Calculations with PET-OMat-S+D3(BJ) in UPET 0.3.1 are used to find the biaxial strain in the (110) plane at which the volume per atom of GaSb (zinc blende) comes to 28.4 Å³, allowing a deviation of 0.1 Å³. The available settings are restricted to -0.75, 0, +0.75 and +1.5 %, and no intermediate values can be computed.

Starting at 0 %, one obtains 28.8 Å³. At this stage the result is too high. It is known that stretching a crystal usually gives it more volume, and the search therefore moves to -0.75 %, where the value is 28.5 Å³. The deviation from the target is within the tolerance, and the search ends here.